To find the biaxial strain in the (001) plane at which the volume per atom of Si2Ge2SnC (I-4m2) comes to 18.663 Å³ within 0.030 Å³, we ran PBEsol calculations in the unnamed code. Runs were only possible at -1.6, -0.8, 0, +0.8 and +1.6 %.

The search began at 0 %. The result was 18.808 Å³. Because stretching a crystal usually gives it more volume and the last result was too high, the next setting followed directly: −1.6 %. Its run gave 18.514 Å³. A straight line through the last two runs reached the target at about −0.79 %. The nearest available setting was −0.8 %, which gave 18.670 Å³. This was close enough to 18.663 Å³, which ended the search after three runs.

The following table lists the runs in the order in which they were done.

\begin{tabular}{lr}
\hline
strain (\%) & volume per atom (Å³) \\
\hline
0 & 18.808 \\
-1.6 & 18.514 \\
-0.8 & 18.670 \\
\hline
\end{tabular}